## Searching among crystals with the rock-salt structure for a given Young's modulus

There are 14 crystals with the rock-salt structure to choose from. We want one whose Young's modulus is 107.97 GPa, within 20.00 GPa, and we calculate one candidate at a time with PBEsol in Quantum ESPRESSO 7.5.

Earlier calculations give the volume per atom of each candidate. The table below lists these values.

```
candidate  volume per atom (Å³)
MgO                         9.4
TlI                        40.5
CsCl                       40.9
TiC                         9.9
AgI                        26.8
BeO                         5.9
PbTe                       33.3
CuCl                       15.6
KH                         21.7
ZrC                        12.7
CoSe                       14.2
CoS                        12.1
AgCl                       20.2
GeS                        19.0
```

Earlier results for crystals with the rock-salt structure show that those with a larger volume per atom mostly have a lower Young's modulus. We use this to guide the choice.

First in line is ZrC. The calculated Young's modulus is 415.23 GPa.

Too high. To bring the value down, we move to a larger volume per atom. The next candidate is PbTe with 33.3 Å³, and it gives 68.24 GPa.

Drawing a straight line through the last two results, we expect the target near a volume per atom of 30.9 Å³. The closest remaining candidate is AgI at 26.8 Å³, and it gives 38.32 GPa.

With AgI we moved away from the target, not toward it. The volume per atom is a guide, not a rule, so the search continues. We are below the target, so the next crystal should have a smaller volume per atom. KH fits, with 21.7 Å³, and gives 27.48 GPa.

For KH the value went the wrong way, although the rule of thumb said otherwise. The volume per atom alone does not decide the outcome, and we continue. We are below the target, so the next crystal should have a smaller volume per atom. CuCl fits, with 15.6 Å³, and gives 29.17 GPa.

The value is below the target. We therefore choose CoSe, which has a smaller volume per atom of 14.2 Å³, and obtain 101.29 GPa.

This is within the tolerance of the target, so this crystal is the one we were looking for.